At which biaxial strain in the (001) plane does Hf4ZnSn (C2/m) reach an in-plane stress of 2.62 GPa, within 0.40 GPa? We determine this by PBEsol calculations with GPAW. Each run must use one of the settings -3, -1.5, +1.5 and +3 %. Other settings are not available.

Run 1 is made at −1.5 %. Result: −2.07 GPa.

Known from physics: more stretching needs more tensile stress. With the current value too low, the search moves to +1.5 % and obtains 2.52 GPa. With this, the target of 2.62 GPa is met within the tolerance, and the search stops.